TiMoTe2Se2 (P3m1): the biaxial strain in the (0001) plane for a given volume per atom

This search looks for the biaxial strain in the (0001) plane that gives TiMoTe2Se2 (P3m1) a volume per atom of 24.79 Å³ ± 0.06 Å³. The runs are made with r2SCAN+rVV10 in VASP 6.6.1. Runs are possible only at 0, +0.8, +1.6 and +2.4 %.

At +0.8 %, the first calculation gives 24.35 Å³. So far the value is too low. It is known that stretching a crystal usually gives it more volume. This points to +2.4 % as the next setting. The result is 24.91 Å³. The results at +0.8 % and +2.4 % lie on either side of the target. The run at +1.6 % lies between them and gives 24.63 Å³. The settings +1.6 % and +2.4 % are neighbours. The target 24.79 Å³ lies between their results. Neither result is within the tolerance. The closest is +2.4 %, with 24.91 Å³. A straight line between the two results reaches 24.79 Å³ at about +2.06 %.